The search covers 13 films with (11-20) faces. The goal is a surface energy of 0.908 J/m², within 0.040 J/m². Each candidate is calculated in turn with SevenNet-0+D3(BJ) in SevenNet. Earlier calculations give the mean nearest-neighbour distance for each candidate. They are listed below.

```
candidate         crystal structure    film  mean nearest-neighbour distance (Å)
BaNiF6(11-20)                  R-3m   3.7 Å                                1.931
BaCaS2(11-20)                  R-3m   4.2 Å                                2.730
AlGaIn2O6(11-20)                R-3  10.5 Å                                1.940
InGaZnO4(11-20)                 R3m   8.4 Å                                1.958
MgCdS2(11-20)                   R3m   6.1 Å                                2.421
GaAlSb2(11-20)                 P3m1   4.3 Å                                2.639
ZnCdTeSe(11-20)                 R3m   6.6 Å                                2.523
Al2AsP(11-20)                  P3m1   9.8 Å                                2.373
AlGaO3(11-20)                   R3c   9.8 Å                                1.862
LiTaO3(11-20)                   R3c   7.7 Å                                1.907
GaInAsP(11-20)                 P3m1   8.1 Å                                2.435
CaIn2P2(11-20)             P6_3/mmc   4.0 Å                                2.578
Ga5As3P2(11-20)                 R3m   3.9 Å                                2.380
```

Earlier results on films with (11-20) faces give a trend. Where the mean nearest-neighbour distance is larger, the surface energy is mostly lower. The choice of candidate follows it.

The search starts with GaInAsP(11-20), whose surface energy is 0.636 J/m². This is below the target. A candidate with a smaller mean nearest-neighbour distance is needed, and Al2AsP(11-20) (2.373 Å) is chosen. It gives 0.898 J/m². Al2AsP(11-20) gives 0.898 J/m², which meets the target of 0.908 J/m². The search needed two runs.